### Tuning the density of NbMoN2 (P-6m2) by means of the share of Nb replaced by Hf

This workflow searches for the share of Nb replaced by Hf that brings the density of NbMoN2 (P-6m2) to 8.582 g/cm³ (tolerance 0.200 g/cm³). Each run is a PET-OMat-S calculation in UPET 0.3.1. The permitted settings are fixed at 0, 33.3, 66.7 and 100 %, and no other values can be requested.

A first calculation at 100 % returns 11.491 g/cm³. The first run used a setting at the end of the available range, and its result was too high. Only settings on one side therefore remain, and the next to try is 33.3 %, which gives 9.491 g/cm³.

A linear estimate from the last two results puts the target at roughly 3 %, so the next run is at 0 %. It gives 8.473 g/cm³. With this value inside the tolerance, the workflow finishes.